On the biaxial strain in the (0001) plane required for a given density of MoS2 (R3m)

The question considered here is which biaxial strain in the (0001) plane gives MoS2 (R3m) a density of 5.244 g/cm³, to within 0.010 g/cm³. It is answered with PBE+D3(BJ) calculations carried out in GPAW. The set of settings at which calculations were possible is limited to -3, -2, -1 and 0 %.

The search begins at 0 %, where the value obtained is 5.163 g/cm³. The search has so far produced a value that is too low. As stretching a crystal usually lowers its density, the next run is made at -1 %, which returns 5.239 g/cm³. This lies within the tolerance around the target of 5.244 g/cm³, and the search ends after two runs.